The question is which of 10 crystals of space group P6/mmm has a density of states near the Fermi level of 0.33 states/eV per atom, within 0.02 states/eV per atom. The density of states near the Fermi level is calculated with PBEsol+SOC in FLEUR, one candidate at a time. Before these calculations, the geometries were relaxed with PBEsol. Each candidate comes with a known mean atomic mass, listed here.

| candidate | mean atomic mass (u) |
|---|---|
| HfB2 | 66.7 |
| LaGa2 | 92.8 |
| TiB2 | 23.2 |
| CaZn5 | 61.2 |
| YZn5 | 69.3 |
| YSi2 | 48.4 |
| LaHg2 | 180.0 |
| LaCu2 | 88.7 |
| ZrB2 | 37.6 |
| LaZn5 | 77.6 |

Earlier results show a trend among crystals of space group P6/mmm: the mean atomic mass and the density of states near the Fermi level mostly rise together, so a higher mean atomic mass points to a higher density of states near the Fermi level. The candidates are chosen accordingly.

1. Calculation starts with HfB2, whose density of states near the Fermi level comes out at 0.10 states/eV per atom.
2. The next candidate, LaGa2, has a higher mean atomic mass of 92.8 u, chosen because the last result was too low. Its result is 0.56 states/eV per atom.
3. From a linear estimate, the target should correspond to a mean atomic mass of about 79.8 u. Next is LaZn5, whose mean atomic mass of 77.6 u is nearest to that, giving 0.39 states/eV per atom.
4. A straight line through the last two results puts the target at a mean atomic mass of about 72.2 u. Of the remaining candidates, YZn5 comes nearest with 69.3 u and gives 0.32 states/eV per atom.

This crystal meets the target of 0.33 states/eV per atom, so the search ends after four runs.